At which strain along [001] under uniaxial stress does the transverse strain of ZrHfSi2 (P2_1/c) come to 0.809 %, give or take 0.080 %? We answer this with PET-MAD-S 1.6 runs in UPET. The available settings are limited to -3, -1.5, +1.5 and +3 %, and the answer must be sought among these.

The first run, at +1.5 %, gives -0.370 %.
With the value too low and knowing that a crystal that is stretched in one direction usually shrinks across it, we step over to -1.5 %. That run gives 0.396 %.
The linear estimate says about -3.1 %. We ran the nearest available setting, -3 %, and got 0.815 %.
This falls within the tolerance of the target, and the search ends after three runs.